The search determines the biaxial strain in the (001) plane at which the volume per atom of CdTe (zinc blende) reaches 37.2 Å³ to within 0.1 Å³, using PBE calculations in VASP 6.6.1. The computed data cover only the settings 0, +1.2, +2.4 and +3.6 %.

At 0 % the result is 36.3 Å³. The value so far is too low. Since stretching a crystal usually gives it more volume, the next run uses +1.2 %, which gives 36.6 Å³. By a straight line through the two latest runs, the target lies at about +3.6 %, so +3.6 % is next, giving 37.2 Å³. This meets the target within the tolerance and concludes the search.